Exercise: which of 11 crystals of space group Pmm2 that contain arsenic has a minimum direct gap of 0.464 eV, within 0.070 eV? The minimum direct gap is calculated with HSE06 in VASP, one candidate at a time. All structures were first relaxed. This was done with r2SCAN.

Each candidate comes with a known mean atomic mass, shown in the table.

```
candidate,mean atomic mass (u)
Al3InAsP3,45.45
GaIn3As4,89.23
Al3GaAsP3,39.81
GaInSbAs,95.31
AlIn5Sb2As4,95.36
Al2In2Sb3As,90.48
GaInAsP,72.61
Al3BAsP3,32.45
GaBAsP,46.61
AlIn5As4P2,80.23
AlIn7As8,89.38
```

What do earlier results tell us? For crystals of space group Pmm2 that contain arsenic, the minimum direct gap is mostly smaller when the mean atomic mass is higher. We pick candidates with this in mind.

The first candidate is AlIn7As8. Its minimum direct gap comes out as 0.669 eV. We are too high. A crystal with a higher mean atomic mass should help. AlIn5Sb2As4 has 95.36 u and gives 0.504 eV. So this is the crystal we wanted. The search took two runs.